### Among crystals that contain silicon, one with the right density

Which of 10 crystals that contain silicon has a density of 5.434 g/cm³, within 0.100 g/cm³? To find out, the density is calculated with PET-OMat-S in UPET, one candidate at a time.

We already have the mean atomic mass of each crystal, as listed here.

```
candidate,mean atomic mass (u)
TiNbCoSi2 (I-4m2),51.18
Si6Ge7Sn (C2),56.83
TiTaSi2 (Pmmm),71.25
SiGeC (Imm2),37.58
ZrHfCo4Si4 (C2/m),61.78
WSi4C5 (R3m),35.62
HfSiO4 (P2/c),45.10
GaCuSi (P4_2/mmc),53.78
SiO2 (P4_32_12),20.03
ZrHf2NbSi4 (Pmmm),81.68
```

A pattern from earlier results for crystals that contain silicon helps here: those whose mean atomic mass is higher mostly have a density that is higher. First up is SiO2, which gives 2.170 g/cm³. The result is too low. Aiming higher, we pick a candidate with a higher mean atomic mass, namely TiNbCoSi2 with 51.18 u, and obtain 5.841 g/cm³. If the last two results are joined by a straight line, the target falls at a mean atomic mass of roughly 47.73 u. Of the remaining crystals, HfSiO4 (45.10 u) is nearest, and it yields 6.618 g/cm³. Against the rule of thumb, HfSiO4 takes us further from the target. The mean atomic mass is evidently not the only thing that counts, and the search continues. Since the result is too high, the search turns to WSi4C5, whose mean atomic mass is lower at 35.62 u. Its result is 5.388 g/cm³. This crystal meets the target, and the search stops here.